The effective electron mass of F (R-3m) should come to 1.296 mₑ, give or take 0.040 mₑ. We vary the pressure and compute the effective electron mass with LDA in Quantum ESPRESSO 7.5. Before the calculations, the structures were relaxed with HSE06+D3. The available settings are 0, 2, 4, 6 and 8 GPa. No other settings can be run.

At 0 GPa, the first run gives 1.866 mₑ.

The first run used an end setting and gave a value that was too high. Only settings on one side remain. The next is 2 GPa, which gives 1.469 mₑ.

The last step went the right way but not far enough. The next run, at 4 GPa, gives 1.315 mₑ.

The value is close enough. The search ends after three runs.